### Finding the shear strain between [010] and [100] that gives Na2HfZnO4 (C2/m) a chosen mean nearest-neighbour distance

Target: a mean nearest-neighbour distance of 2.1604 Å for Na2HfZnO4 (C2/m), within 0.0006 Å. The setting to vary is the shear strain between [010] and [100]. All runs use SevenNet-l3i5+D3(BJ) in SevenNet. The search is limited to 0, +1.2, +2.4 and +3.6 %. Runs cannot be made at any other setting.

The first run is at 0 %. It gives 2.1725 Å. The first run used the setting at one end of the range. Its value was too high. Only settings on one side remain. The next run uses +1.2 %. It gives 2.1705 Å.

The last step went the right way. It did not go far enough. The next run is at +2.4 %. It gives 2.1664 Å. A straight line through the last two runs reaches the target at about +4.2 %. The nearest available setting is +3.6 %. It gives 2.1605 Å. The result meets the target of 2.1604 Å within the tolerance. The search stops after four runs.